To find the pressure at which Cu2HgSiSe4 (I-4) has a lattice parameter c of 11.076 Å (within 0.009 Å), calculations were run with PBEsol using Quantum ESPRESSO. The data set contains runs for 0, 1, 2 and 4 GPa, and for no other settings.

The search starts at 0 GPa, where the result is 11.254 Å. At this point the value is too high. The search continues on the side given by the fact that pressure usually shortens the lattice parameters, which leads to 1 GPa and a result of 11.202 Å. A straight line through the last two runs reaches the target at about 3.4 GPa. The nearest available setting is 4 GPa, which gives 11.071 Å. Since this falls within the tolerance, the search is complete.